We search among 10 crystals that contain lanthanum for one with a density of states near the Fermi level of 0.51 states/eV per atom within 0.03 states/eV per atom, computing one candidate after the other with PBEsol in Quantum ESPRESSO 7.5. The table below lists the known mean atomic mass of each candidate.

| candidate | mean atomic mass (u) |
|---|---|
| La2ZnAu (P4/mmm) | 135.04 |
| SrLa (Cmmm) | 113.27 |
| La2HgGeO6 (P4/mmm) | 64.70 |
| La3Pb7 (Cmmm) | 186.71 |
| La4Se3 (R-3m) | 113.22 |
| LaTe (NiAs type) | 133.25 |
| La2MnFeO6 (R-3) | 48.46 |
| LaRu2Si2 (I4/mmm) | 79.44 |
| LaScCuO4 (I4mm) | 44.49 |
| CsLaTi2S6 (P-6m2) | 55.99 |

To choose candidates, we use a trend from earlier results: among crystals that contain lanthanum, a higher mean atomic mass mostly comes with a higher density of states near the Fermi level.

The search begins with SrLa and obtains 1.64 states/eV per atom. Since the value is too high, we choose LaScCuO4, with a lower mean atomic mass of 44.49 u, and obtain 0.17 states/eV per atom. Fitting a straight line to the last two results places the target at a mean atomic mass of about 60.40 u. La2HgGeO6, at 64.70 u, is the closest of those left, and its result is 0.24 states/eV per atom. Too low, so we turn to a higher mean atomic mass and pick LaRu2Si2 (79.44 u). The result is 0.43 states/eV per atom. That is too low, so we take a crystal with a higher mean atomic mass: La4Se3, with 113.22 u. It gives 0.97 states/eV per atom. After five runs, the search stops short of the target of 0.51 states/eV per atom. Together, the rule and the results place the mean atomic mass between 79.44 u and 113.22 u, but no untried candidate lies in that interval. LaRu2Si2 comes closest, at 0.43 states/eV per atom.